Here the question is at what biaxial strain in the (111) plane the mean nearest-neighbour distance of AlSb (zinc blende) comes to 2.6689 Å within 0.0005 Å, and it is answered by PET-OMAD-S calculations run in UPET 0.3.1. At -1.2, 0, +1.2 and +2.4 %, and at no other setting, runs could be performed.

At 0 %, the initial value is 2.6651 Å. Given that stretching a crystal usually moves its atoms apart, and that the value so far is too low, the next setting is +2.4 %. It gives 2.6699 Å. Since the results at 0 % and +2.4 % bracket the target, +1.2 % is tried next. It gives 2.6687 Å. That is close enough to 2.6689 Å, and the search concludes after three runs. Between the runs, interpolation gives about +1.40 % as the setting for exactly 2.6689 Å.

The table below collects every run from the preceding text, in the order of execution.

| strain (%) | mean nearest-neighbour distance (Å) |
|---|---|
| 0 | 2.6651 |
| 2.4 | 2.6699 |
| 1.2 | 2.6687 |